For Si2GeN4 (Pm), the question was which biaxial strain in the (001) plane would bring the minimum direct gap to 3.90 eV, within 0.01 eV. Runs with PBE in CP2K 2026.2 were made to settle it. Runs could be carried out only at -0.8, 0, +0.8 and +1.6 %, so the search was restricted to these settings.

The first run, at -0.8 %, gave 3.94 eV. With the first run at the end of the available range and its result too high, every remaining candidate lay on one side. We took +0.8 % next and obtained 3.82 eV. Treating the last two results as lying on a straight line gave an estimate of about -0.27 %, so the next run was made at 0 %, yielding 3.89 eV. With the result inside the tolerance around the target of 3.90 eV, the search finished after three runs.